Question: which biaxial strain in the (100) plane brings the density of Cu4Ag3Pt (Pmm2) to 11.27 g/cm³, within 0.01 g/cm³? We use r2SCAN calculations in VASP 6.6.1 to find out. Pick the setting from this list: 0, +0.5, +1 and +1.5 %. Other values cannot be run.

We start at +1 %. The result is 11.24 g/cm³. The current value is too low. Because stretching a crystal usually lowers its density, the next setting is 0 %. This run gives 11.30 g/cm³. From the last two runs, a straight line points to about +0.50 %. We use +0.5 %, the nearest available setting. The result is 11.27 g/cm³. We are close enough to 11.27 g/cm³ now, so we stop. In total we made three runs.